At what strain along [001] under uniaxial stress does the volume per atom of NaHSeO4 (P2_1/c) reach 12.870 Å³, to within 0.010 Å³? We answer this with calculations using r2SCAN in VASP 6.6.1. The settings at which a run can be made are -1.2, 0, +1.2 and +2.4 %, and none besides.

At 0 % the calculation gives 12.801 Å³.

It is known that stretching a crystal usually gives it more volume. With the present result too low, that points us towards +2.4 %, and the calculation there gives 12.932 Å³.

Drawing a straight line through the two most recent results, we expect the target near +1.3 %. We therefore run at +1.2 %, the closest setting to hand, and obtain 12.867 Å³.

That result is close enough to the target of 12.870 Å³, and the search ends after three runs.